The aim was to find the strain along [010] under uniaxial stress at which the minimum direct gap of InAlN2 (Pna2_1) reached 1.976 eV, within 0.004 eV. Each run was an r2SCAN calculation in GPAW. The calculations could be set up only at the following settings: -1, 0, +1 and +2 %.

At 0 %, the first result was 2.058 eV. Since the result was too high and a single run did not show the direction, +1 % was tried next. The value there was 2.019 eV. A straight line through the last two runs reached the target at about +2.1 %. The nearest available setting was +2 %, which gave 1.978 eV. Since this lay within the tolerance, the search was complete.